Locating a wanted elastic constant C13 among crystals of three elements

Calculations with PET-OMAD-S+D3(BJ) in UPET search 10 crystals of three elements for an elastic constant C13 of 25 GPa, within 3 GPa, one candidate at a time. Earlier calculations supply the volume per atom for all candidates, and the table below lists them.

| candidate | structure | volume per atom (Å³) |
|---|---|---|
| NaCdP | P6_3mc | 23.59 |
| Ru4Si3Ge | R3 | 12.75 |
| Y3Sc2N5 | R-3m | 12.70 |
| Zn4SeS3 | P3m1 | 19.40 |
| BiPS4 | I-4 | 21.73 |
| Mg5TeS4 | R3m | 23.65 |
| InPS4 | I-4 | 22.11 |
| MgSnN2 | R3m | 13.75 |
| HfSiC2 | R3m | 12.79 |
| MgZnSe2 | P3m1 | 23.44 |

Among crystals of three elements, a larger volume per atom mostly goes with a lower elastic constant C13, as earlier results show. The search uses this to pick candidates. We begin with HfSiC2 and obtain 104 GPa. Since the value is too high, the search moves to InPS4, whose volume per atom is larger at 22.11 Å³. Its result is 23 GPa. This crystal fits the target of 25 GPa, and the search concludes after two runs in total.